This search examines 9 crystals of space group P4/mmm for a longitudinal speed of sound of 2.3 km/s, with a tolerance of 0.2 km/s. Each candidate is calculated individually with MACE-MPA-0, using MACE 0.3.16.

For each candidate, the volume per atom is available from earlier calculations. The values are as follows.

<table>
<tr><th>candidate</th><th>volume per atom (Å³)</th></tr>
<tr><td>Sc2PBr3</td><td>25.6</td></tr>
<tr><td>CuIr</td><td>13.3</td></tr>
<tr><td>CuAgPt2</td><td>15.3</td></tr>
<tr><td>ZrGeN2</td><td>12.3</td></tr>
<tr><td>TiTaNb2C4</td><td>11.0</td></tr>
<tr><td>Cs2AuAsI6</td><td>42.8</td></tr>
<tr><td>KYTi2O6</td><td>11.8</td></tr>
<tr><td>Ge3SnTeSe3</td><td>25.1</td></tr>
<tr><td>Co3Cu</td><td>11.2</td></tr>
</table>

Earlier results for crystals of space group P4/mmm show that those with a larger volume per atom mostly have a lower longitudinal speed of sound. This guides the choice of candidates.

The search begins with CuIr, which gives 4.4 km/s. The value is above the target. A larger volume per atom is therefore sought, and Ge3SnTeSe3 (25.1 Å³) is calculated next, giving 4.0 km/s. This is too high, so a crystal with a larger volume per atom is taken next. The choice is Sc2PBr3, with a volume per atom of 25.6 Å³, and it gives 4.9 km/s. For Sc2PBr3 the result departs from the target rather than approaching it. The volume per atom therefore cannot be the sole guide, and further candidates are examined. As the result exceeds the target, the next candidate should have a larger volume per atom. Cs2AuAsI6, at 42.8 Å³, is chosen and yields 2.3 km/s. This crystal therefore meets the target of 2.3 km/s, and the search concludes after four runs.